To find the pressure that gives AgRu (Cmmm) a maximum atomic spin moment of 0.391 μB (within 0.008 μB), I ran VASP 6.6.1 with PBEsol at several settings. Keep in mind that the settings are limited to 0, 3, 6 and 9 GPa.

At 3 GPa, the result was 0.439 μB.

That was above the target, and one run can't show the direction. A second run at 0 GPa gave 0.482 μB.

A linear estimate from the last two runs puts the target near 6.3 GPa. I used 6 GPa, the closest setting available. The result was 0.391 μB.

This lies within the tolerance of the target. The search took three runs.